Which strain along [001] under uniaxial stress gives CaS (rock salt) the required band gap

G0W0@PBE calculations in VASP locate the strain along [001] under uniaxial stress that gives CaS (rock salt) a band gap of 4.095 eV, within 0.006 eV. Before these runs, PBEsol relaxes each crystal structure. The setup permits calculations at -2, -1, 0, +1 and +2 % and at no other settings.

The first run, at 0 %, gives 4.081 eV. The value falls short of the target. A single run gives no direction, so we try −2 % next and get 3.994 eV. That moves away from the target, so we switch to +1 % on the other side and get 4.098 eV. This is close enough to 4.095 eV to meet the tolerance, so no further runs follow.